At which biaxial strain in the (010) plane does the strain normal to the plane of SiGe8SnC2 (Cm) come to 0.530 %, within 0.090 %? We answer this with PBEsol calculations in GPAW 26.7.0. Calculations are available only at -1.6, -0.8, +0.8 and +1.6 %.

At −1.6 %, the first calculation yields 0.968 %.

It is known that a crystal that is stretched in a plane usually gets thinner across it. As the result was too high, the search moved to −0.8 % and obtained 0.469 %. This value falls within the tolerance, and no further runs are needed.